The aim was to identify which of 14 crystals with the half-Heusler structure had a minimum optical phonon frequency of 116.05 cm⁻¹ within 5.00 cm⁻¹. Candidates were calculated one after the other with PBEsol in VASP. For each candidate, the mean nearest-neighbour distance had been obtained in earlier calculations. These values are shown below.

| candidate | mean nearest-neighbour distance (Å) |
|---|---|
| ZnAlAu | 2.5943 |
| TiIrAs | 2.5440 |
| CdPtPb | 2.8187 |
| TiNiSi | 2.3881 |
| MgPdBi | 2.7844 |
| YNiBi | 2.7669 |
| ZnAgSb | 2.7487 |
| ZrCoAs | 2.4982 |
| TaInPt | 2.6810 |
| ScPdAs | 2.6226 |
| AlGaCo | 2.4203 |
| CeSeO | 2.6972 |
| InCuAu | 2.6722 |
| CaAuBi | 2.9662 |

For crystals with the half-Heusler structure, earlier results indicated that the minimum optical phonon frequency was mostly lower when the mean nearest-neighbour distance was larger. The choice of candidates followed this trend. For AlGaCo, calculated first, the minimum optical phonon frequency came out as 217.28 cm⁻¹. The result exceeded the target, so a candidate with a larger mean nearest-neighbour distance was calculated next. For InCuAu, with 2.6722 Å, the result was 115.02 cm⁻¹. The search among crystals ended here, as this candidate matched the target within the tolerance.